The aim is to determine the biaxial strain in the (001) plane at which the density of Nb5Cu4Si4 (I4/m) reaches 7.26 g/cm³ to within 0.01 g/cm³. The question is addressed through calculations with PBE in VASP. Runs were possible at -0.5, 0, +0.5 and +1 % only, and the discussion below is confined to these settings.

As a starting point, the calculation at 0 % gives 7.30 g/cm³. At +0.5 %, the calculation gives 7.26 g/cm³. This setting was selected because the preceding value was too high and because stretching a crystal usually lowers its density. With this result, the target of 7.26 g/cm³ is met within the tolerance, and the search concludes after two runs.